**Finding the strain along [110] under uniaxial stress at which Co3Ni3PtW (P-4m2) reaches a target density**

The question is which strain along [110] under uniaxial stress gives Co3Ni3PtW (P-4m2) a density of 12.835 g/cm³, with a tolerance of 0.004 g/cm³. EAM calculations in LAMMPS settle it. Runs are restricted to -2, -1, 0 and +1 %, and the search is confined to these settings.

The first run, at 0 %, gives 12.858 g/cm³. It is known that stretching a crystal usually lowers its density. Because the current value is too high, the next run used +1 % and obtained 12.833 g/cm³. Since the result is within the tolerance, the search ends. Between the runs, interpolation puts exactly 12.835 g/cm³ at about +0.92 %.